Locating the strain along [11-20] under uniaxial stress that yields a desired density for Zr3Fe4Sb2 (P-62m)

This section locates the strain along [11-20] under uniaxial stress at which the calculated density of Zr3Fe4Sb2 (P-62m) equals 8.328 g/cm³, within 0.009 g/cm³. All runs use PBEsol in VASP. Runs can be carried out only at 0, +1.5, +3 and +4.5 %, with no intermediate settings.

A first calculation at 0 % returns 8.358 g/cm³. +3 % is chosen next because the value is too high and stretching a crystal usually lowers its density. This run gives 8.264 g/cm³. From a straight line through the last two runs, the target lies near +1.0 %. Running at the nearest setting, +1.5 %, yields 8.311 g/cm³. The search ends without a matching setting. Adjacent settings 0 % and +1.5 % bracket the target of 8.328 g/cm³, yet both miss the tolerance. The nearer result belongs to +1.5 % (8.311 g/cm³), and interpolation gives an estimate of about +1.0 %.